The aim is to find the biaxial strain in the (0001) plane that brings the band gap of ZrSnSeS3 (P3m1) to 0.394 eV, within a tolerance of 0.030 eV. The calculations are carried out with PBE+D3(BJ) in GPAW 26.7.0. Only the settings -3.6, -2.4, -1.2 and 0 % were available for the calculations.

The initial run at -2.4 % returned 0.155 eV. The value falls short of the target, and one run alone does not indicate the direction. A second run at 0 % gave 0.459 eV.

The runs at -2.4 % and 0 % fall on either side of the target. The next calculation, at -1.2 %, gave 0.316 eV. No available setting gives a result within the tolerance. The two settings on either side of the target of 0.394 eV are -1.2 % and 0 %, and the closer of them is 0 %, which gave 0.459 eV. Linear interpolation between their results indicates a setting of about -0.5 %.

The runs described above are listed below in the order in which they were carried out.

```
strain (%)  band gap (eV)
-2.4                0.155
0                   0.459
-1.2                0.316
```